We want to know at which thickness of a film with (10-10) faces the minimum direct gap of CdTe (wurtzite) comes to 1.155 eV, allowing a deviation of 0.030 eV. Calculations with LDA in GPAW give the answer. The runs can only be made at the following settings: 3.9, 7.9, 11.8 and 15.7 Å.

A first calculation at 7.9 Å yields 1.311 eV.

This is too high, and a single run does not show which way to go. So a second run is made at 3.9 Å. It gives 1.702 eV.

The value moved in the wrong direction, so we try 11.8 Å, on the opposite side. It gives 1.162 eV.

With this result close enough to 1.155 eV, the search ends after three runs.